### Locating the biaxial strain in the (001) plane at which Si2GeSnO8 (Pm) reaches a target density

For Si2GeSnO8 (Pm), we vary the biaxial strain in the (001) plane until the density matches 5.56 g/cm³ within 0.01 g/cm³. All runs use rigid-ion Morse in LAMMPS. The available settings are limited to -2, -1, 0, +1 and +2 %.

The first run, at 0 %, gives 5.49 g/cm³. We know that stretching a crystal usually lowers its density. As the present value is too low, the search continues with -1 % and obtains 5.56 g/cm³. This satisfies the tolerance, and the search concludes.